Strain along [0001] under uniaxial stress as a handle on the minimum direct gap of Sc2Ge2Te5 (P-3m1)

For Sc2Ge2Te5 (P-3m1), the task is to tune the strain along [0001] under uniaxial stress until the minimum direct gap is 1.50 eV to within 0.01 eV. The calculations were done with B3LYP in VASP. The structures themselves come from an earlier relaxation with rev-vdW-DF2, not with the method used here. We can only run at -0.75, 0, +0.75 and +1.5 %, which means the closest match among those is the best we can report.

Starting at 0 %, the result is 1.54 eV.
That's too high, and from one run there's no telling which way to go, so the second run is at +1.5 %. It gives 1.61 eV.
Drawing a straight line through the last two results puts the target at roughly −0.86 %. The closest available setting, −0.75 %, gives 1.50 eV.
That's within the tolerance, so the search is done.